### Tuning the mean nearest-neighbour distance of LaAl3Au (I4mm) by pressure

At which pressure does the mean nearest-neighbour distance of LaAl3Au (I4mm) reach 2.620 Å, within 0.002 Å? Calculations with PBEsol in GPAW 26.7.0 answer this. The data set covers 0, 1.5, 3 and 6 GPa and no other settings.

The search begins at 0 GPa, with a result of 2.662 Å.

Because pressure usually brings the atoms closer together, a value that is too high calls for a move to 3 GPa. The run with 3 GPa gives 2.639 Å.

The last two runs give a linear estimate of about 5.5 GPa. The next run is at 6 GPa, the nearest available setting. It gives 2.619 Å.

That is within the tolerance. In total the search took three runs.